From 11 zinc vacancies, a crystal with a defect formation energy of 5.41 eV, within 0.10 eV, was sought. Each candidate was calculated individually with PBEsol in the unnamed code.

The outward shift of the neighbours of each candidate, known from earlier calculations, is listed below.

| candidate | crystal structure | defect | mean outward shift of neighbours (Å) |
|---|---|---|---|
| Mg2ZnO3 | P-3m1 | Zn vacancy, cell of 23 atoms | 0.1 |
| Zn2SiO4 | I-42d | Zn vacancy, cell of 27 atoms | 0.1 |
| ZnIn2Se4 | I-4 | Zn vacancy, −1% biaxial strain in the (001) plane, cell of 34 atoms | -0.2 |
| Zn2BiSbO6 | R-3 | Zn vacancy, cell of 39 atoms | 0.2 |
| ZnCdO2 | Pmn2_1 | Zn vacancy, cell of 31 atoms | 0.2 |
| ZnCuS2 | P-4m2 | Zn vacancy, cell of 31 atoms | -0.1 |
| Zn3Cd2Te2S3 | R3m | Zn vacancy (site 2 of 3), cell of 29 atoms | 0.1 |
| Sc3Zn2InO8 | Cm | Zn vacancy (site 1 of 2), cell of 27 atoms | 0.2 |
| CaZn5O6 | P3m1 | Zn vacancy (site 4 of 5), cell of 35 atoms | 0.3 |
| Zn5Te2Se2S | R3m | Zn vacancy (next to 4 Te), cell of 29 atoms | -0.3 |
| ZnHg3Se2S2 | Pmm2 | Zn vacancy, cell of 31 atoms | -0.1 |

Earlier results for zinc vacancies showed that those with a larger outward shift of the neighbours mostly had a higher defect formation energy. This guided the choice of candidates.

The initial candidate, the Zn vacancy in Zn3Cd2Te2S3, gave a defect formation energy of 3.04 eV.

The next candidate, the Zn vacancy in CaZn5O6, was chosen for its larger outward shift of the neighbours of 0.3 Å, because the previous value was too low. It gave 5.44 eV.

This crystal met the requirement, and the search ended after two runs.